## Searching crystals that contain rhenium for a target density of states near the Fermi level

Which of these 11 crystals that contain rhenium comes to a density of states near the Fermi level of 0.409 states/eV per atom, within 0.030 states/eV per atom? Each is calculated in turn with PBEsol using CP2K. Each crystal structure had been relaxed with r2SCAN beforehand. For every candidate, the mean atomic mass is known in advance:

| candidate | structure | mean atomic mass (u) |
|---|---|---|
| V3Re7 | P3m1 | 146 |
| TaReW | Amm2 | 184 |
| Re7W3 | P3m1 | 185 |
| RuRe3 | Imm2 | 165 |
| Cr3Re7 | P3m1 | 146 |
| CrReO6 | P4/mmm | 42 |
| Y2Re4SiGeC2 | Amm2 | 105 |
| GaRe3 | Pm-3n | 157 |
| Ta3Re7 | P3m1 | 185 |
| Re2SiGe | P2_1 | 118 |
| Re3B | Cmcm | 142 |

Earlier results for crystals that contain rhenium show that those with a higher mean atomic mass mostly have a higher density of states near the Fermi level. This guides the choice among the candidates. We begin with GaRe3. Its density of states near the Fermi level comes out as 0.751 states/eV per atom. Too high. The next candidate should have a lower mean atomic mass, so we take Y2Re4SiGeC2 (105 u). Its result is 0.483 states/eV per atom. Since the value exceeds the target, CrReO6 follows, with a lower mean atomic mass of 42 u. It yields 0.302 states/eV per atom. No crystal meeting the condition was found in three runs. Taken together with the guiding rule, the results narrow the wanted mean atomic mass to the interval between 42 u and 105 u. The untried candidates all lie outside it, so the search ends. The closest value obtained was 0.483 states/eV per atom, for Y2Re4SiGeC2.